Calculations with PBEsol in VASP, made one candidate at a time, are used to find which of 11 crystals of space group P-3m1 reaches an effective hole mass of 0.38 mₑ, within 0.06 mₑ. For each candidate, the band gap has already been calculated. Those values are as follows.

```
candidate	band gap (eV)
Mg2GeO4	3.43
CsRb2I3	3.52
YBiO3	2.05
ScBiO3	1.71
CaMg2P2	1.26
SrMg2Bi2	0.51
Cs2PdC2	1.60
LaBiO3	2.39
SrAl2C2	0.36
Ca2MgS3	2.33
SrCa2Sb2	1.05
```

Looking at earlier results for crystals of space group P-3m1, a larger band gap generally comes with a larger effective hole mass. This trend, limited to crystals of space group P-3m1, shapes the search.

1. The search opens with SrMg2Bi2, and the result is 0.09 mₑ.
2. Since the value is below the target, a crystal with a larger band gap comes next. SrCa2Sb2, whose band gap is 1.05 eV, yields 0.40 mₑ.

That settles it: this is the crystal that meets the target of 0.38 mₑ.